Among 13 crystals that contain oxygen, we seek one whose density is 5.65 g/cm³ within 0.20 g/cm³, calculating candidates one by one with vdW-DF-cx in SIESTA.

The mean atomic mass is already known for every candidate and is listed in the following table.

```
candidate            mean atomic mass (u)
GeSnO4 (Pmn2_1)                      42.6
Sc2AlGaO6 (Cm)                       28.3
ZrTiPb2O6 (I4mm)                     64.9
Mg3Zn2CdO6 (Pm)                      34.3
NaNbO3 (R3c)                         32.8
Li2O (antifluorite)                  10.0
TaPb2BiO6 (Pmm2)                     90.0
ScAgO2 (P6_3/mmc)                    46.2
YAlO3 (R32)                          32.8
Ti2GeO6 (C222)                       29.4
KScRu2O6 (P4/mmm)                    38.2
Ba3PbO (Pm-3m)                      127.0
TiWO5 (I4mm)                         44.5
```

Which candidate to try is decided with reference to crystals that contain oxygen, for which earlier work shows that a higher mean atomic mass is mostly accompanied by a higher density.

The first candidate is GeSnO4, whose density comes out at 6.31 g/cm³.

This is too high, so a crystal with a lower mean atomic mass is taken next: NaNbO3, whose mean atomic mass is 32.8 u. It gives 4.50 g/cm³.

A straight line through the last two results puts the target at a mean atomic mass of about 39.0 u. Of the remaining candidates, KScRu2O6 comes nearest (38.2 u), and it gives 5.52 g/cm³.

After three runs, KScRu2O6 is found to meet the target of 5.65 g/cm³, with 5.52 g/cm³.